For AuPd (R-3m), the biaxial strain in the (10-10) plane is varied until the mean nearest-neighbour distance comes within 0.002 Å of 2.775 Å. All runs use PBEsol in Quantum ESPRESSO 7.5. Calculations can be run at -1.5, -1, -0.5 and 0 % and at no other settings.

The search starts at 0 %. The result there is 2.809 Å. A value that is too high calls for a change of setting. It is known that stretching a crystal usually moves its atoms apart. This points to -1 %. With -1 %, the value is 2.789 Å. The next setting comes from a straight line through the last two runs, which gives about -1.70 %. The nearest available choice is -1.5 %. The run there gives 2.776 Å. The search ends here, after three runs. The result is within the tolerance.